**Finding the thickness of a film with (001) faces that gives Ca2Sn (Pnma) a wanted work function**

Question: what thickness of a film with (001) faces gives Ca2Sn (Pnma) a work function of 3.22 eV, within 0.01 eV? Runs at several settings with PBE in VASP answer it. Only the following settings can be run: 4.8, 9.6, 14.4 and 19.2 Å.

The first run, at 14.4 Å, gives 3.19 eV. The value is below the target. With a single point the direction is not yet known, so we try 9.6 Å next and get 3.08 eV.

The last step went the wrong way, so the next run is at 19.2 Å, on the other side. It gives 3.22 eV. The result falls within the tolerance. No further runs are needed.